The question here is which of 12 crystals of space group Pm that contain sulfur has a formation energy of -0.336 eV/atom, within 0.010 eV/atom. The formation energy is calculated for one candidate at a time with PBE+D3(BJ) in Quantum ESPRESSO 7.5.

The following table lists the known mean atomic mass of each candidate.

| candidate | mean atomic mass (u) |
|---|---|
| Bi2Sb2Se3S3 | 99 |
| Ga4Se3S | 68 |
| Sb4S4I3Br | 90 |
| AlInSeS | 63 |
| Bi2Sb6Te10SeS | 127 |
| Bi4Te3Se2S | 141 |
| Sb4TeSeS2I4 | 105 |
| Al4Se3S | 47 |
| SiSnSe2S2 | 61 |
| Bi2SbAsS4I4 | 104 |
| AlGa3In4Se4S4 | 71 |
| Bi4Sb4Te5Se6S | 123 |

Earlier results for crystals of space group Pm that contain sulfur indicate that a higher mean atomic mass mostly goes with a higher formation energy, and the workflow uses this to choose among the candidates.

Starting the search, Ga4Se3S is calculated first and gives -0.597 eV/atom.

The result falls short of the target, so the search moves to Bi4Sb4Te5Se6S, whose mean atomic mass of 123 u is higher. It gives -0.286 eV/atom.

The linear estimate from the last two results is a mean atomic mass of about 114 u. Among those left, Sb4TeSeS2I4 lies closest (105 u) and gives -0.473 eV/atom.

No crystal found in the search reaches -0.336 eV/atom, and the workflow therefore closes after three runs. Following the rule used to choose candidates, and in light of the values already computed, the mean atomic mass of the wanted crystal is expected to lie between 105 u and 123 u. None of the untried candidates does, so the search ends with Bi4Sb4Te5Se6S's -0.286 eV/atom as the closest result.